For Ta2N (P-31m), the question is which thickness of a film with (10-10) faces yields a mean nearest-neighbour distance of 2.1059 Å, within 0.0010 Å. The answer is sought through CHGNet 0.3.0 calculations performed with the chgnet package. The admissible settings are limited to 4.6, 9.1, 13.7 and 18.2 Å.

The first run, at 18.2 Å, gives 2.1346 Å.

An extreme setting was used for the first run, and the resulting value exceeded the target. The remaining settings all lie on one side of it. Of these, 13.7 Å came next and gave 2.1308 Å.

The change was in the right direction but insufficient. Continuing to 9.1 Å yields 2.1177 Å.

Moving further in the same direction, the next run is made at 4.6 Å, with the result 2.1058 Å.

The value is sufficiently close to the target of 2.1059 Å, and the search is complete after four runs.